The biaxial strain in the (0001) plane that gives Si3GeSn2C4 (R3m) a chosen volume per atom

At which biaxial strain in the (0001) plane does the volume per atom of Si3GeSn2C4 (R3m) reach 14.633 Å³? A deviation of 0.020 Å³ is allowed. The runs use PBEsol in VASP 6.6.1. The settings at which a calculation may be performed are restricted to -0.5, 0, +0.5 and +1 %.

The search begins at 0 %. There the value is 14.389 Å³. So far the result was too low. It is known that stretching a crystal usually gives it more volume. That pointed to +1 % as the next setting. The run gave 14.626 Å³. The target is met within the tolerance. That ends the search after two runs.